This section searches 12 crystals that contain tellurium for one whose density equals 5.941 g/cm³, allowing a deviation of 0.100 g/cm³. Each candidate is calculated separately in Quantum ESPRESSO with PBEsol.

For all candidates, the mean atomic mass is known in advance and is given below.

| candidate | structure | mean atomic mass (u) |
|---|---|---|
| ZnCu2GeTe2Se2 | P1 | 85 |
| Cs2TeBrF6 | Fm-3m | 59 |
| CdHg3TeS3 | P3m1 | 117 |
| Zn3Hg3Te4Se2 | P3m1 | 122 |
| Ge2SnTe3 | Immm | 108 |
| Pb2TeSe | P3m1 | 155 |
| CoAuTe4 | P2_1/c | 128 |
| CdHg3Te3Se | P4/mmm | 147 |
| AlInTe2 | I4/mcm | 99 |
| BaHgTe2 | R-3m | 148 |
| Pb4TeSe2S | I4/mmm | 143 |
| Ge4SnTe5 | Cm | 105 |

The choice of candidates draws on earlier results for crystals that contain tellurium, which indicate that a higher mean atomic mass mostly goes together with a higher density. For CoAuTe4, the first crystal considered, the density comes out as 9.137 g/cm³. To lower the result, a candidate with a lower mean atomic mass is selected, namely Cs2TeBrF6 (59 u). It yields 3.978 g/cm³. A linear estimate from the last two results puts the target near a mean atomic mass of 85 u. The closest remaining candidate is ZnCu2GeTe2Se2 (85 u), which yields 5.893 g/cm³. The deviation from the target lies within the tolerance. This crystal is accordingly the one sought, found after three runs.